### Search over share of Hf replaced by Ti for a chosen lattice parameter a of HfSe2 (Pca2_1)

This search looks for the share of Hf replaced by Ti at which the lattice parameter a of HfSe2 (Pca2_1) equals 6.61 Å within 0.01 Å. Each run is an r2SCAN calculation in VASP. Only the following settings can be used for a run: 0, 25, 50, 75 and 100 %.

My first run is at 100 % and gives 6.40 Å. Because the first run, at the end of the range, gave a value that was too low, I could only move in one direction. I chose 75 % and obtained 6.47 Å. From the last two runs, a linear estimate gives roughly 25 %. I use 25 %, as close as the settings allow, and get 6.61 Å. The search is complete after three runs, as the result falls within the tolerance.